## Finding the pressure at which BaSrSeO (P4/mmm) attains a chosen volume per atom

Using PBE in Quantum ESPRESSO 7.5, I searched for the pressure at which the calculated volume per atom of BaSrSeO (P4/mmm) equals 27.6 Å³ to within 0.1 Å³. Calculations can be carried out only at the following settings: 0, 2, 4 and 6 GPa.

The first run, at 4 GPa, gave 25.6 Å³. It is known that pressure lowers the volume per atom. As my value so far was too low, I moved to 0 GPa, where the calculation gave 27.5 Å³. This is close enough to 27.6 Å³ to fall within the tolerance, so no further runs were needed.